Using MACE-MPA-0 in MACE, I searched for the share of Rh replaced by Ni at which Rh3Te4 (C2/m) has a lattice parameter b of 3.977 Å, to within 0.005 Å. The available runs cover 0, 33.3, 66.7 and 100 % and nothing in between.

My first calculation is at 66.7 %. It gives 4.047 Å. That is too high, and one run does not tell me which way to go, so I try 33.3 % next. It gives 4.054 Å.

The value moved the wrong way, so the next run is at 100 %, on the opposite side: 3.975 Å. That is close enough, so no further runs were needed.